A worked search through crystals of space group P1 that contain selenium for a given density

Here it is shown how one of 11 crystals of space group P1 that contain selenium can be found with a density within 0.100 g/cm³ of 2.165 g/cm³. Each calculation is made with PBE in VASP and covers a single candidate. For all candidates, the mean atomic mass is known in advance. It is given in the table below.

| candidate | mean atomic mass (u) |
|---|---|
| InSe | 97 |
| Be2Se | 32 |
| Sn3Se2S | 91 |
| Mg7Se | 31 |
| Sn4Se3S | 93 |
| ZnCd3Se3S | 84 |
| Mg5Se2 | 40 |
| Mg5CdSe6 | 59 |
| Zn4Ag4SiSnTe6Se4 | 96 |
| InAg9Te8Se2 | 113 |
| ZnSeS | 59 |

From earlier results it is known that, for crystals of space group P1 that contain selenium, the density is mostly higher when the mean atomic mass is higher. This rule, which is limited to crystals of space group P1 that contain selenium, is followed here.

The calculation is first made for Mg5CdSe6, giving 3.574 g/cm³. This result is too high, so a crystal with a lower mean atomic mass is chosen next: Mg7Se, whose mean atomic mass is 31 u. It gives 2.205 g/cm³. With this crystal the target is reached, so no further candidates need to be calculated.